## Setting the in-plane stress of SiO2 (P6_3/mmc) by biaxial strain in the (10-10) plane

This memo tracks a search on SiO2 (P6_3/mmc). The biaxial strain in the (10-10) plane is varied until the in-plane stress is 4.0 GPa within 0.4 GPa. All runs use r2SCAN in VASP 6.6.1. Results can be obtained only for -1.6, -0.8, +0.8 and +1.6 %.

Start at -1.6 %. Result: -3.9 GPa. It is known that more stretching needs more tensile stress. The value is too low, so -0.8 % is the next setting. It gives -2.0 GPa. A straight line through the last two runs reaches the target at about +1.73 %. The nearest available setting is +1.6 %. It gives 3.9 GPa. The result is close enough to 4.0 GPa. The search ends here, after three runs.

All runs are listed below in the order they were made.

| strain (%) | in-plane stress (GPa) |
|---|---|
| -1.6 | -3.9 |
| -0.8 | -2.0 |
| 1.6 | 3.9 |